Determination of the pressure at which Ge (P6_3/mmc) attains a specified mean nearest-neighbour distance

The aim is a mean nearest-neighbour distance of 2.423 Å (tolerance 0.002 Å) for Ge (P6_3/mmc), to be reached by adjusting the pressure. All runs are carried out with VASP 6.6.1 at the r2SCAN level. Only the settings 0, 1.5, 3 and 4.5 GPa can be used for runs.

At 0 GPa, a value of 2.454 Å is obtained.

Because pressure usually brings the atoms closer together, a value that is too high indicates on which side the search should continue. Accordingly, 3 GPa is tried next, and 2.424 Å is obtained. The target of 2.423 Å is thus reached within the tolerance, and the search ends here.